### Finding the biaxial strain in the plane normal to [110] that gives TaN (rock salt) a target volume per atom

The question is at which biaxial strain in the plane normal to [110] the volume per atom of TaN (rock salt) reaches 10.90 Å³, within 0.01 Å³. I answered it with PBE calculations in the unnamed code. I can only run the calculations at -1.1, 0, +0.89 and +1.21 %, so the answer has to come from one of those settings.

My first run was at 0 %, which gives 10.78 Å³. The result so far is too low, and stretching a crystal usually gives it more volume. That points to +0.89 %, and the run there gave 10.86 Å³. From a linear estimate on the last two runs, the target should be at about +1.34 %. I went with +1.21 %, the nearest option, and it gives 10.90 Å³. That meets the target within the tolerance, after three runs.